**Looking among crystals that contain indium for a given band gap**

I look among 11 crystals that contain indium for one with a band gap of 0.94 eV, to within 0.10 eV. Each candidate is calculated in turn with PBE in ABINIT 10.8.3. The geometries come from an earlier relaxation with PBEsol.

Known mean atomic mass of each candidate:

\begin{tabular}{lrr}
\hline
candidate & structure & mean atomic mass (u) \\
\hline
Al2InN3 & P-3m1 & 35.13 \\
InBi & R-3m & 161.90 \\
ScInB2O6 & R-3 & 27.74 \\
Al2GaInAs3P & Amm2 & 61.78 \\
AlIn3As3P & P3m1 & 78.40 \\
In2TlP3 & P3m1 & 87.82 \\
TiIn & CsCl type & 81.34 \\
AlIn2BP4 & Cm & 48.92 \\
Sc4InN5 & I4/m & 36.47 \\
AlIn3P4 & Cm & 61.92 \\
ScAl2InN4 & Imma & 33.72 \\
\hline
\end{tabular}

Earlier results for crystals that contain indium show that those with a higher mean atomic mass mostly have a smaller band gap. I use this to choose the next candidate.

The first crystal I calculate is TiIn, with a band gap of 0.00 eV. Too low. I switch to a lower mean atomic mass, choosing AlIn2BP4 at 48.92 u: 0.24 eV. Below target, so I go to ScInB2O6, with a lower mean atomic mass of 27.74 u, and get 4.20 eV. Drawing a straight line through the last two points, I expect the target near a mean atomic mass of 45.18 u. I take Sc4InN5 (36.47 u) and get 0.99 eV. It matches 0.94 eV within the tolerance, so this is the crystal I wanted.